The aim is to find which of 13 crystals of space group I-4m2 has an entropy at 298 K of 21 J/(K·mol of atoms), within 1 J/(K·mol of atoms). The entropy at 298 K is calculated with PBEsol in VASP, one candidate at a time.

Earlier calculations provide the mean nearest-neighbour distance for every candidate. These values are collected in the following table.

```
candidate   mean nearest-neighbour distance (Å)
Al2BAsP2                                   2.23
AlIn2AsP2                                  2.48
B3SbAs2                                    2.11
B3PN2                                      1.67
Lu2VPO8                                    1.73
Ga3SbAs2                                   2.50
Ga3AsN2                                    2.07
Al2GaSb2As                                 2.57
In3SbAs2                                   2.68
MgZn2Se3                                   2.47
Ga2InSb3                                   2.69
GaIn2As3                                   2.56
Al3SbAs2                                   2.51
```

Earlier results for crystals of space group I-4m2 show that those with a larger mean nearest-neighbour distance mostly have a higher entropy at 298 K. This trend guides the choice of the next candidate. The first calculation, for AlIn2AsP2, yields an entropy at 298 K of 31 J/(K·mol of atoms). The value is above the target. The next candidate therefore has a smaller mean nearest-neighbour distance: B3SbAs2, at 2.11 Å, gives 18 J/(K·mol of atoms). A straight line through the last two results puts the target at a mean nearest-neighbour distance of about 2.20 Å. Of the candidates left, Al2BAsP2 (2.23 Å) comes nearest, and it gave 21 J/(K·mol of atoms). The result falls within the tolerance, so this crystal is the one sought, found after three runs.